Target maximum zone-centre phonon frequency without LO shift: candidates among crystals that contain aluminium

Among 11 crystals that contain aluminium, we look for a maximum zone-centre phonon frequency without LO shift of 339 cm⁻¹ within 10 cm⁻¹, calculating one candidate after another with PET-OMat-S+D3(BJ) in UPET. The table lists the bulk modulus for each candidate, taken from earlier calculations.

```json
[
  {"candidate": "Al2Ga4Sb3As3 (P3m1)", "bulk modulus (GPa)": 58.57},
  {"candidate": "YAlInN3 (P2_1)", "bulk modulus (GPa)": 141.79},
  {"candidate": "Al2GaSbAs2 (P3m1)", "bulk modulus (GPa)": 62.20},
  {"candidate": "Al5Sb2P3 (I-4m2)", "bulk modulus (GPa)": 71.24},
  {"candidate": "Al2SbAs (R3m)", "bulk modulus (GPa)": 61.10},
  {"candidate": "Al4Se3S (Cm)", "bulk modulus (GPa)": 28.70},
  {"candidate": "YSc4Al2N7 (R3m)", "bulk modulus (GPa)": 204.77},
  {"candidate": "Al6TeO12 (R-3)", "bulk modulus (GPa)": 218.84},
  {"candidate": "Al4AsP3 (P-4m2)", "bulk modulus (GPa)": 83.94},
  {"candidate": "Sc2AlInN4 (R-3m)", "bulk modulus (GPa)": 202.48},
  {"candidate": "Al2InSb2As (Cm)", "bulk modulus (GPa)": 54.33}
]
```

Earlier results for crystals that contain aluminium show that those with a higher bulk modulus mostly have a higher maximum zone-centre phonon frequency without LO shift. This guides the choice of candidates. First, Sc2AlInN4: the result is 670 cm⁻¹. Since the value is above the target, we turn to Al2SbAs, with a lower bulk modulus of 61.10 GPa. It returns 364 cm⁻¹. From the last two results, a linear estimate points to a bulk modulus of roughly 49.55 GPa. Among those left, Al2InSb2As is closest with 54.33 GPa. It returns 343 cm⁻¹. That meets the target of 339 cm⁻¹ within the tolerance. The search ends here, after three runs.